# Adjusting biaxial strain in its plane to reach a specified mean nearest-neighbour distance in GaInSe2 (single layer)

For GaInSe2 (single layer), the biaxial strain in its plane is varied until the mean nearest-neighbour distance comes to 2.5297 Å, within 0.0010 Å. The calculations use PET-OMAD-S in UPET. No settings other than 0, +1, +2 and +3 % can be run.

The first run, at 0 %, gives 2.5123 Å. Stretching a crystal usually moves its atoms apart. With the value too low, +2 % is the next setting, and it yields 2.5293 Å. That meets the target of 2.5297 Å. Search complete.